We want the biaxial strain in the (0001) plane at which Ge3Sn (P-3m1) has a volume per atom of 26.05 Å³, to within 0.05 Å³, and we find it with GFN1-xTB calculations in tblite. Runs are possible at -1.6, -0.8, 0, +0.8 and +1.6 %, and at no other settings.

To begin with, a run at 0 % gives 26.33 Å³.

Physics gives a clear hint here, since stretching a crystal usually gives it more volume. As the value so far is too high, the next step is -0.8 %, which yields 26.08 Å³.

This is close enough to the target of 26.05 Å³, and the search stops.